This report tracks a search among 10 crystals of two elements for a reflectance at 589 nm of 27.53 % within 0.80 %, using rev-vdW-DF2 in VASP, one candidate per run.

The minimum direct gap of each candidate is known from earlier calculations:

| candidate | minimum direct gap (eV) |
|---|---|
| Se2C (Cmce) | 1.88 |
| SiS2 (CdI2 type) | 1.94 |
| ZrS2 (CdI2 type) | 1.45 |
| Lu2S3 (Pnma) | 0.59 |
| AuCl3 (P2_1/c) | 1.12 |
| GeH4 (P2_12_12_1) | 5.61 |
| RuO4 (C2/c) | 2.39 |
| Sb2S3 (Pnma) | 1.22 |
| PbS (Cmcm) | 1.06 |
| PbO (Pbcm) | 2.21 |

Earlier results show that for crystals of two elements the minimum direct gap and the reflectance at 589 nm mostly move in opposite directions: a larger minimum direct gap, a lower reflectance at 589 nm. The choice follows this rule.

Run 1, AuCl3: 28.36 %.

The result is above the target, so the next candidate has a larger minimum direct gap. ZrS2, at 1.45 eV, gives 44.65 %.

With ZrS2, the value moved away from the target despite the guide, so minimum direct gap does not account for everything. Further candidates follow. Since the value is too high, we pick RuO4, whose minimum direct gap is larger at 2.39 eV. The result is 26.15 %.

A linear estimate from the last two results places the target near a minimum direct gap of 2.32 eV. The closest remaining candidate is PbO, at 2.21 eV, which gives 27.63 %.

The target of 27.53 % is met, and the search ends with this crystal.